### Finding the biaxial strain in its plane that gives ZrHfTaS6 (single layer) a chosen film height

We ask at which biaxial strain in its plane the film height of ZrHfTaS6 (single layer) reaches 2.925 Å, within 0.007 Å, and answer with MACE-MPA-0 calculations in MACE. We treat the settings as a discrete list: -1.2, 0, +1.2 and +2.4 %. A run at any value outside this list is not possible.

At 0 %, our first run yields 2.978 Å. That is too high, and one run does not show which way to go, so we try +1.2 %. It gives 2.944 Å. The last two runs, joined by a straight line, put the target at about +1.9 %. We take +2.4 % as the nearest setting and find 2.911 Å. The target, 2.925 Å, lies between the results for +1.2 % and +2.4 %, but neither is within the tolerance. The closest is +2.4 %, with 2.911 Å. A straight line between the two results reaches the target at about +1.9 %.

The table below lists every run described above, in the order in which we made them.

```
strain (%)  height (Å)
0                2.978
1.2              2.944
2.4              2.911
```